We look for the pressure at which the lattice parameter c of Nb2W2Se7S (P3m1) reaches 25.069 Å, within 0.080 Å, and answer this with r2SCAN+D3(BJ) calculations in the unnamed code. At present the workflow accepts just the settings 0, 2, 4 and 8 GPa.

Our first run uses 0 GPa and returns 25.720 Å. The result so far is too high. Since pressure usually shortens the lattice parameters, the search moves to 2 GPa, which gives 25.090 Å. This lies within the tolerance, and the search closes after two runs.